# Dependence of the minimum direct gap of Si5Ge (Imm2) on strain along [001] under uniaxial stress

For Si5Ge (Imm2), the strain along [001] under uniaxial stress is sought at which the minimum direct gap equals 1.73 eV, with a tolerance of 0.01 eV. The values are obtained from calculations with HSE06@PBE in GPAW. The atomic positions and cell shapes were taken from earlier relaxations carried out with PBEsol. Calculations can be performed only at the following settings: 0, +1, +2 and +3 %.

A first calculation is carried out at 0 % and returns 1.65 eV. Because the initial run employed an extreme setting and its result fell short of the target, the search can continue in one direction only. The setting +1 % is taken next and yields 1.68 eV. A linear estimate based on the last two results places the target near +2.7 %. The run is therefore made at +3 %, the closest available setting, and yields 1.73 eV. The target is thereby reached within the tolerance, and the search closes after three runs.

The table that follows lists each run in the order in which it was made.

| strain (%) | minimum direct gap (eV) |
|---|---|
| 0 | 1.65 |
| 1 | 1.68 |
| 3 | 1.73 |